We look for the biaxial strain in the (001) plane that brings the density of TiTaW6 (Pmmm) to 16.892 g/cm³, to within 0.020 g/cm³, with EAM calculations run in LAMMPS 22 Jul 2025. Only -0.8, 0, +0.8 and +1.6 % are available as settings for the runs.

A first calculation at 0 % yields 17.038 g/cm³. So far the result is too high, and stretching a crystal usually lowers its density. The search therefore moves to +0.8 % and obtains 16.889 g/cm³. The result is close enough to 16.892 g/cm³, and the search ends here. Between the runs, interpolation gives about +0.784 % for a value of exactly 16.892 g/cm³.